**The band gap of crystals of space group Cmcm and the choice of a candidate**

The aim is to find, among 10 crystals of space group Cmcm, one with a band gap of 8.206 eV within 0.200 eV. Candidates are calculated one at a time with WC in Quantum ESPRESSO 7.5. The crystal structures had been relaxed beforehand with a different method, PBEsol. The following table lists the mean atomic mass of each candidate, which is already known.

| candidate | mean atomic mass (u) |
|---|---|
| Ni | 58.69 |
| YAlPb | 107.70 |
| ScBiSO2 | 63.60 |
| Sc3Co2Si3 | 42.12 |
| K2SiO3 | 25.71 |
| NaBF4 | 18.30 |
| MgCrO4 | 23.38 |
| YAlGe | 62.84 |
| CoPbSeO | 90.28 |
| La3ReO8 | 60.91 |

Previous calculations on crystals of space group Cmcm show a tendency for the band gap to be smaller when the mean atomic mass is higher, and this informs the selection. The calculation for CoPbSeO, the first candidate, gives a band gap of 0.000 eV. The value lies below the target. The next candidate has a lower mean atomic mass: NaBF4, at 18.30 u, which gives 8.140 eV. This crystal is the one sought, and the search ends here.